The strain along [001] under uniaxial stress at which Al2Ga2SnO8 (C2/m) reaches a target mean nearest-neighbour distance

We want to find the strain along [001] under uniaxial stress at which the mean nearest-neighbour distance of Al2Ga2SnO8 (C2/m) reaches 1.877 Å, within 0.001 Å. To answer this, we run calculations with PET-OMAD-S in UPET 0.3.1. For this question, the available settings are 0, +1, +2 and +3 %, and we cannot compute any values in between.

We start at 0 % and obtain 1.871 Å. The current value is too low, and stretching a crystal usually moves its atoms apart. The next setting is therefore +1 %. It returns 1.874 Å. From a linear estimate based on the last two runs, we expect the target near +2.0 %. We run at +2 %, the closest available setting, and obtain 1.877 Å. The result falls within the tolerance, so no further run is needed.